Which of 10 crystals that contain selenium has a band gap of 1.92 eV, within 0.07 eV? We calculate the band gap with PBEsol+SOC in GPAW, one candidate at a time. The crystal structures had been relaxed beforehand with PBEsol. The following table gives the known mean atomic mass for every candidate.

```
candidate,mean atomic mass (u)
ZnCd3Se2S2 (Cmm2),78.1
ZnCu2SiSe4 (I-42m),67.1
Zn2Cu4SiGeSe8 (Amm2),69.8
VCu3Se4 (P-43m),69.7
MgZnSeS (P3m1),50.2
Zn4SeS3 (P3m1),54.6
Cs2YAsSe (P-6m2),101.7
ZnCu2GeSe4 (I-42m),72.6
Na2Se (antifluorite),41.7
Cd4SeS3 (P3m1),78.1
```

Earlier results show that, for crystals that contain selenium, the band gap is mostly smaller where the mean atomic mass is higher. This is the rule we use to pick candidates. Starting with ZnCu2SiSe4, we find a band gap of 0.32 eV. The value lies below the target, so we turn to Na2Se, whose mean atomic mass of 41.7 u is lower. It comes out at 1.90 eV. This is the crystal we were looking for.